The aim here is to find the biaxial strain in the (0001) plane at which Bi2Te3 (R-3m) has a volume per atom of 34.4 Å³, within 0.1 Å³. The calculations use PBE+D3(BJ) in CP2K. We only have calculations at -1.2, 0, +1.2 and +2.4 %, so those are the settings to choose from.

The first run, at 0 %, gives 34.0 Å³.

So far the result is too low. We know that stretching a crystal usually gives it more volume, so the search moves to +1.2 %. That run gives 34.4 Å³.

This lands within the tolerance around the target of 34.4 Å³, so no further runs are needed.